The density of 14 crystals of space group P3m1 is not yet known. One with 8.45 g/cm³, within 0.30 g/cm³, is wanted. They are calculated one at a time with LDA in GPAW 26.7.0.

The mean atomic mass of each candidate is already known:

```
candidate    mean atomic mass (u)
Pb3TeSeS                      143
ZnHgSeS                        94
HfMoC                          95
TiTa5Al2C4                     88
InAuS2                         94
ZnCuO2                         40
AlGa2InP4                      51
InAuSe2                       117
MgIBr                          77
In2PN                          69
MgZnO2                         30
Al3GaTe2Se2                    70
SrAlSiH                        36
InAuTe2                       142
```

Earlier results for crystals of space group P3m1 show that a higher mean atomic mass mostly goes with a higher density. This guides the choice among the candidates.

The search starts with SrAlSiH, whose density is 3.34 g/cm³. The result lies below the target. Next is InAuSe2, with a higher mean atomic mass of 117 u. It gives 7.30 g/cm³. A linear estimate from the last two results gives a mean atomic mass of about 141 u. The nearest remaining candidate is InAuTe2, with 142 u. Its result is 7.43 g/cm³. Since this falls short of the target, the search moves to a higher mean atomic mass. Pb3TeSeS has 143 u and gives 8.49 g/cm³. Its value meets the target of 8.45 g/cm³. This is the crystal that was looked for.